Choosing a crystal with a set formation energy from a group of crystals that contain zinc

I wanted to find out which of 11 crystals that contain zinc had a formation energy of -1.868 eV/atom, within 0.030 eV/atom. The candidates were calculated one at a time with PBEsol in GPAW. Earlier calculations had given the mean nearest-neighbour distance for each candidate, as shown in the following table.

| candidate | structure | mean nearest-neighbour distance (Å) |
|---|---|---|
| Zr6ZnPd | Pm-3 | 2.78 |
| MgZn2O3 | Cm | 1.97 |
| Zn5SeS4 | Imm2 | 2.33 |
| Zn4HgTe5 | I-4 | 2.64 |
| MgZn3Se4 | Cm | 2.45 |
| ZnCdSe2 | Cm | 2.49 |
| MnZn2Au | P4/mmm | 2.64 |
| Zn4Cu2AuPt | Pmmm | 2.61 |
| ZnCd5Te6 | P31m | 2.73 |
| Zn2TeS | P3m1 | 2.40 |
| Zn2HgPb | F-43m | 3.03 |

Earlier results for crystals that contain zinc showed that those with a larger mean nearest-neighbour distance mostly had a higher formation energy, and this was used to guide the choice of candidates.

I started with Zn2TeS, which gave -0.536 eV/atom. This was too high, so a crystal with a smaller mean nearest-neighbour distance was chosen next: MgZn2O3, whose mean nearest-neighbour distance was 1.97 Å. It gave -1.863 eV/atom. This matched the target of -1.868 eV/atom, and the search was stopped.